The aim of this search is to identify, among 9 crystals of space group R3m that contain antimony, one whose minimum optical phonon frequency equals 38.65 cm⁻¹ to within 0.90 cm⁻¹. Each candidate was calculated individually with SIESTA at the PBEsol+D3 level.

Each candidate's volume per atom is already known from earlier calculations, and the values are tabulated as follows.

\begin{tabular}{lr}
\hline
candidate & volume per atom (Å³) \\
\hline
InSbTeSe2 & 26.50 \\
BiSbTeSe2 & 28.16 \\
BiSbSe3 & 26.83 \\
Al2BiSb & 30.54 \\
InAlSb2 & 31.71 \\
In2BiSb & 35.98 \\
GaSbTeSe2 & 24.68 \\
BiSbS3 & 23.85 \\
BiSbTe3 & 32.18 \\
\hline
\end{tabular}

Among crystals of space group R3m that contain antimony, a larger volume per atom has in earlier results mostly gone with a lower minimum optical phonon frequency. The selection of candidates was guided accordingly.

1. The calculation for BiSbS3, the first candidate, gives 56.62 cm⁻¹.
2. Being above the target, this result points to a larger volume per atom. Al2BiSb, with 30.54 Å³, was therefore calculated next and gives 38.83 cm⁻¹.

This crystal is therefore the one sought, and the search ends here.